The task is to find which of 9 crystals of space group Pmm2 has a minimum direct gap of 1.2 eV, to within 0.1 eV. The minimum direct gap is calculated for one candidate at a time with PBE in SIESTA 5.4.2.

For each candidate, the formation energy from previous calculations is tabulated below.

| candidate | formation energy (eV/atom) |
|---|---|
| AlGaSbAs | −0.2723 |
| Al2GaInN4 | −0.7116 |
| KLaHf2O6 | −3.4306 |
| Ba2ZrTiO6 | −3.4010 |
| KLaTi2O6 | −3.2487 |
| Cd8Te6SeS | −0.4549 |
| ZrHf2TiO8 | −3.3487 |
| RbYSeO | −2.1009 |
| KLaZr2O6 | −3.3719 |

Earlier results for crystals of space group Pmm2 show that those with a higher formation energy mostly have a smaller minimum direct gap. This guides the choice of candidates.

First candidate: Cd8Te6SeS, giving a minimum direct gap of 0.6 eV. This is below the target, so a crystal with a lower formation energy was chosen next: Al2GaInN4, whose formation energy is −0.7116 eV/atom. It gives 1.3 eV. This crystal fits the target, and the search stops here.